Which of 10 crystals that contain copper has a minimum direct gap of 0.643 eV, within 0.080 eV? We answer this by calculating one candidate at a time with WC in GPAW. Structural relaxation was done beforehand, with r2SCAN. The following table gives the known mean atomic mass of the candidates.

| candidate | mean atomic mass (u) |
|---|---|
| Cu2O (Pn-3m) | 48 |
| CuCSN (P6_3mc) | 30 |
| Sc2CuAgO4 (P-6m2) | 41 |
| GaCuS2 (P6_3/mmc) | 49 |
| CuBiF4 (R-3m) | 58 |
| CuSeCN (P6_3mc) | 42 |
| Y2CuAgO4 (P-6m2) | 52 |
| CuCNO (Cm) | 26 |
| CaCu2GeSe4 (I-42m) | 69 |
| LaCuTe2 (R-3m) | 114 |

To guide the choice, we rely on a trend seen in earlier results for crystals that contain copper: where the mean atomic mass is higher, the minimum direct gap is mostly smaller.

1. The first candidate is CuCNO. Its minimum direct gap comes out as 2.626 eV.
2. The value exceeds the target. A candidate with a higher mean atomic mass is CaCu2GeSe4 (69 u), and its result is 0.593 eV.

This value matches the target of 0.643 eV, so the crystal is the one sought, and we stop here.